This search goes through 16 crystals that contain titanium one at a time, calculating the density with MACE-MPA-0 in MACE, until one reaches 4.78 g/cm³ within 0.30 g/cm³.

Each candidate's mean atomic mass is already on hand and is given in the table below.

```json
[
  {"candidate": "HfTi2N2O (I4mm)", "mean atomic mass (u)": 53.0},
  {"candidate": "LaTiSO2 (P4/mmm)", "mean atomic mass (u)": 50.2},
  {"candidate": "Ti2CrAl12Mo (P4/mmm)", "mean atomic mass (u)": 35.5},
  {"candidate": "Ti3TaNbRu5 (Pm)", "mean atomic mass (u)": 92.3},
  {"candidate": "Ti2N2O (Cc)", "mean atomic mass (u)": 27.9},
  {"candidate": "Ti8C5 (R-3m)", "mean atomic mass (u)": 34.1},
  {"candidate": "Hf3TiSi4 (Cmmm)", "mean atomic mass (u)": 87.0},
  {"candidate": "ZrHf2TiO8 (C222)", "mean atomic mass (u)": 52.0},
  {"candidate": "TiTa2NbCo8 (R3m)", "mean atomic mass (u)": 81.2},
  {"candidate": "YTiO3 (R-3c)", "mean atomic mass (u)": 37.0},
  {"candidate": "TiSi2 (Immm)", "mean atomic mass (u)": 34.7},
  {"candidate": "Zr2HfTiSi4 (Pmm2)", "mean atomic mass (u)": 65.1},
  {"candidate": "TiW (Cmmm)", "mean atomic mass (u)": 115.9},
  {"candidate": "TiAl6Mo (P4/mmm)", "mean atomic mass (u)": 38.2},
  {"candidate": "Ti4TaNb2Al9 (Pmmm)", "mean atomic mass (u)": 50.1},
  {"candidate": "TiNbSi4 (C2/m)", "mean atomic mass (u)": 42.2}
]
```

As a guide: in earlier results for crystals that contain titanium, a higher mean atomic mass usually came with a higher density.

1. First up is Zr2HfTiSi4, which gives 6.29 g/cm³.
2. Too high. Moving to a lower mean atomic mass, we try Ti4TaNb2Al9 (50.1 u), which gives 5.12 g/cm³.
3. On a straight line through the last two results, the target would lie at a mean atomic mass of roughly 45.7 u. Among the remaining candidates TiNbSi4 comes closest, with 42.2 u. It gives 4.79 g/cm³.

That is the one. Three runs in all.